# Reaching a set mean nearest-neighbour distance in Pt3Te2Se3S (P3m1) by adjusting the biaxial strain in the (0001) plane

Which biaxial strain in the (0001) plane brings the mean nearest-neighbour distance of Pt3Te2Se3S (P3m1) to 2.5669 Å, give or take 0.0007 Å? The answer comes from PBE+D3(BJ) calculations in GPAW 26.7.0. The data set covers 0, +0.5, +1 and +1.5 % and no intermediate settings.

The search opens with a run at 0 %, which gives 2.5578 Å. It is known that stretching a crystal usually moves its atoms apart. With the current value too low, the next setting is +1 %, and it gives 2.5672 Å. Since this lies within the tolerance of the target, no further runs are needed.